I wanted the share of Mg replaced by Cd at which Mg6CuSb (Amm2) has a lattice parameter c of 11.30 Å, to within 0.02 Å. To find it, I ran PET-OMat-S in UPET. I have 0, 4.17, 8.33 and 16.67 % to choose from when setting up runs, and nothing in between.

The first run, at 4.17 %, gives 11.17 Å. Too low so far. With only one point the direction is unclear, so the second run is at 0 %, giving 11.30 Å. The target of 11.30 Å is met within the tolerance, and the search stops.